For MgNi2Sn (Heusler), the thickness of a film with (110) faces is varied until the mean nearest-neighbour distance reaches 2.5784 Å, within 0.0010 Å. Each value comes from PBEsol in the unnamed plane-wave code. Runs are only possible at the settings 6.5, 8.6, 10.8 and 12.9 Å.

We start at 12.9 Å and obtain 2.5819 Å.

10.8 Å is tried next and gives 2.5779 Å. It was the only direction left, because the first run used an extreme setting and its value was too high.

This meets the target of 2.5784 Å within tolerance, and the search ends after two runs in total.